# Finding the biaxial strain in its plane that gives ScInTe2S (single layer) a target mean nearest-neighbour distance

Using LDA in VASP 6.6.1, I searched for the biaxial strain in its plane that gives ScInTe2S (single layer) a mean nearest-neighbour distance of 2.740 Å, within 0.002 Å. The available settings are -2, -1, 0, +1 and +2 %, and I have no runs between them.

My first run is at -1 % and yields 2.711 Å. Because stretching a crystal usually moves its atoms apart and the current value is too low, the next setting to try is 0 %. It gives 2.720 Å. From a straight line through the last two points, the target should lie at about +2.2 %. The closest setting I can use is +2 %, and it gives 2.740 Å. This is within the tolerance, so I stopped after three runs.